**Searching crystals of two elements for a target density**

Here the task is to find, among 13 crystals of two elements, a crystal with a density of 4.8 g/cm³, within 0.2 g/cm³. The density is calculated in GPAW with PBE+D3(BJ), candidate by candidate.

The following table gives the known mean atomic mass of every candidate.

```
candidate    structure  mean atomic mass (u)
HfTe2           P6_3mc                144.56
AlN        zinc blende                 20.49
ZrSe2           P2_1/c                 83.06
SnC3             P-6m2                 38.69
Li3Au            Fm-3m                 54.45
GaTe             P-6m2                 98.66
Mo2N              R-3m                 68.64
ZrCl              R-3m                 63.34
GaP            WC type                 50.35
TaSe2             R-3m                112.96
RhSe2        CdI2 type                 86.95
SeS                 P1                 55.52
MgSn3         P6_3/mmc                 95.11
```

Since earlier results for crystals of two elements mostly pair a higher mean atomic mass with a higher density, the candidates are chosen accordingly. SnC3 is taken first, with a result of 4.1 g/cm³. The result is too low. The next candidate therefore has a higher mean atomic mass: GaP, at 50.35 u, which gives 4.9 g/cm³. The result agrees with 4.8 g/cm³ within the tolerance, which identifies this crystal as the one sought.